Which of 14 films with (11-20) faces has a surface energy of 1.0 J/m², within 0.1 J/m²? The surface energy is calculated for one candidate at a time with PBEsol in GPAW. Each candidate's mean nearest-neighbour distance is already available from earlier calculations, as shown here.

```
candidate       crystal structure   film  mean nearest-neighbour distance (Å)
NbMoB4(11-20)              P6/mmm  6.2 Å                                 1.94
KCrS2(11-20)                 R-3m  7.2 Å                                 2.50
MgBi(11-20)               WC type  5.5 Å                                 3.01
VGaC2(11-20)                  R3m  4.9 Å                                 1.87
AlCoRh(11-20)                P3m1  4.0 Å                                 2.43
Cd2AsBr(11-20)               P3m1  8.9 Å                                 2.58
CdPbSe2(11-20)               R-3m  6.2 Å                                 2.71
ScN(11-20)               P6_3/mmc  5.5 Å                                 2.05
Mn2BiAs(11-20)              P-6m2  7.6 Å                                 2.51
AuSn(11-20)             NiAs type  4.3 Å                                 2.73
AlBN2(11-20)                  R3m  8.5 Å                                 1.60
TiNbC2(11-20)                R-3m  9.3 Å                                 2.12
OsMo(11-20)               WC type  6.9 Å                                 2.58
La2SO2(11-20)               P-3m1  8.0 Å                                 2.41
```

Earlier results for films with (11-20) faces show that those with a larger mean nearest-neighbour distance mostly have a lower surface energy. This guides the choice. The first calculation, for Cd2AsBr(11-20), gives a surface energy of 0.2 J/m². Since the value falls short of the target, we pick La2SO2(11-20), with a smaller mean nearest-neighbour distance of 2.41 Å. Its result is 1.0 J/m². That matches the target of 1.0 J/m², and the search among the crystals stops here.